Searching over the biaxial strain in the (001) plane for a wanted density in SnF4 (I4/mmm)

The target for SnF4 (I4/mmm) is a density of 5.47 g/cm³, within 0.02 g/cm³. The setting to find is the biaxial strain in the (001) plane, and LDA calculations in GPAW 26.7.0 are used for it. Keep in mind that runs are restricted to -1.6, -0.8, 0, +0.8 and +1.6 %.

The first run, at 0 %, gives 5.31 g/cm³. So far the result is too low. We know that stretching a crystal usually lowers its density. That points to −0.8 %, which gives 5.39 g/cm³. The linear estimate from the last two runs is about −1.60 %. The closest available setting is −1.6 %, and it gives 5.47 g/cm³. This meets the target, and we stop.